**Tuning the strain normal to the plane of AlGa3P4 (Cm) by biaxial strain in the (010) plane**

This entry determines, by SevenNet-0 calculations in SevenNet 0.13.0, the biaxial strain in the (010) plane at which AlGa3P4 (Cm) attains a strain normal to the plane of -1.4 % within 0.2 %. Only the settings -2, -1, +1 and +2 % are open to calculation.

A first calculation at +2 % yields -1.7 %. I next try -1 %, because the current value is too low and a crystal that is stretched in a plane usually gets thinner across it. The run gives 0.9 %. I choose +1 % next, a setting between -1 % and +2 %, whose results enclose the target. It yields -0.9 %. The target of -1.4 % lies between the results for +1 % and +2 %, which are neighbouring settings, but neither result is within the tolerance. The closest is +2 %, with -1.7 %. A straight line between the two results reaches the target at about +1.6 %.

The following table collects the runs I have described, kept in the order I ran them.

```
strain (%)	normal strain (%)
2	-1.7
-1	0.9
1	-0.9
```